**Shear modulus across crystals that contain calcium and choice of a crystal with the wanted value**

Which of 15 crystals that contain calcium has a shear modulus of 48 GPa, within 3 GPa? To answer this, the shear modulus was calculated for one candidate at a time with r2SCAN+rVV10 in the unnamed code. Earlier calculations provide the volume per atom of each candidate, as given in the table below.

```
candidate	volume per atom (Å³)
CaZr2PbO6 (Cmmm)	13.6
Ca4P2O (I4/mmm)	21.4
Ca2PbO4 (Pbam)	13.7
Ca3SnO (Pm-3m)	22.1
CaHfAl2O6 (P4/mmm)	9.6
SrCaZr2O6 (Cmmm)	13.5
CaPb3I8 (P-3m1)	41.9
Ca4Sb2O (I4/mmm)	25.2
CaBe3O4 (I-42m)	8.6
Ca4SnPbO8 (P2/m)	13.3
CaPd5 (P6/mmm)	17.6
Ca4As2O (I4/mmm)	22.4
Ca2ZrTiO6 (P4/mmm)	12.6
CaTiO3 (cubic perovskite)	11.4
Ca4Bi2O (I4/mmm)	26.1
```

For crystals that contain calcium, earlier results indicate that the shear modulus is mostly lower where the volume per atom is larger. This relation was used to choose candidates. To begin, Ca2ZrTiO6 is taken, giving a shear modulus of 102 GPa. As the value is above the target, Ca4Sb2O is chosen next for its larger volume per atom of 25.2 Å³, and it gives 38 GPa. From a straight line through the two most recent results, the target corresponds to a volume per atom of roughly 23.2 Å³. The nearest remaining candidate, Ca4As2O (22.4 Å³), gives 47 GPa. Hence this crystal is the one being looked for, and no further candidates need to be examined.